This entry looks for an electron affinity of 2.665 eV, to within 0.100 eV, among 10 films with (010) faces, calculating one candidate at a time with HSE06@PBE in GPAW 26.7.0. No relaxation was part of these runs. The structures had already been relaxed with PBEsol.

From earlier runs, the band gap of each candidate is as follows.

| candidate | crystal structure | film | band gap (eV) |
|---|---|---|---|
| MgCd3Se2S2(010) | Cm | 6.3 Å | 2.8 |
| Ge4Sn2Te3Se3(010) | Cm | 18.8 Å | 0.6 |
| SnSiO4(010) | P2_1/c | 9.1 Å | 3.7 |
| Cs2HfS3(010) | P2_1/m | 7.7 Å | 3.6 |
| Cd2SnO4(010) | Pbam | 9.9 Å | 2.0 |
| ZnCd2SeS2(010) | Imm2 | 12.1 Å | 2.4 |
| TaAlO4(010) | Pbcn | 5.6 Å | 6.3 |
| ZnBeTeS(010) | Cm | 9.7 Å | 2.8 |
| Si2N2O(010) | Cmc2_1 | 11.0 Å | 4.6 |
| Ga3AlN4(010) | Cm | 4.7 Å | 2.7 |

Earlier results for films with (010) faces show that those with a larger band gap mostly have a smaller electron affinity. This guides the choice among the candidates.

1. Cd2SnO4(010) is calculated first and gives 5.123 eV.
2. Too high. Next is Si2N2O(010), which has a larger band gap (4.6 eV), giving 2.910 eV.
3. With the value too high, TaAlO4(010) comes next for its larger band gap of 6.3 eV, and it gives 2.441 eV.

Result of this search: none. From the three runs and the rule that steered them, the wanted crystal should have a band gap of at least 4.6 eV and at most 6.3 eV. Checking the untried candidates turned up none in that range. Of the results obtained, the closest was TaAlO4(010)'s, 2.441 eV.